For Ge (diamond), where does the minimum direct gap hit 0.66 eV, to within 0.02 eV, as we vary the thickness of a hydrogen-capped film with (111) faces? We find out with PBEsol in Quantum ESPRESSO. We're limited here, because the only settings available for a run are 6.6, 9.9, 13.1 and 16.4 Å.

Beginning at 9.9 Å, the result is 0.42 eV. That is too low, and from a single run we can't tell which way to move, so the second run goes at 16.4 Å. It gives 0.25 eV. Since the value moved away from the target, we go to the other side, at 6.6 Å, and the result is 0.66 eV. This lands close enough to 0.66 eV, so we are done after three runs.